Calculations with optPBE-vdW in VASP 6.6.1 are used to find the thickness of a film with (100) faces at which Ag2HgGeSe4 (I-42m) has an electron affinity of 5.50 eV, within 0.04 eV. Before these calculations, all structures had been relaxed with r2SCAN. The workflow accepts 5.9, 8.8, 11.8 and 14.7 Å as settings and no others.

The initial run is made at 5.9 Å and gives 4.71 eV. With the first run at an end of the range and its value too low, only one direction is left to explore. The workflow continues with 11.8 Å: 5.27 eV.

The last step was in the right direction but short of the target. The run at 14.7 Å yields 5.51 eV. That lies within the tolerance, which ends the search.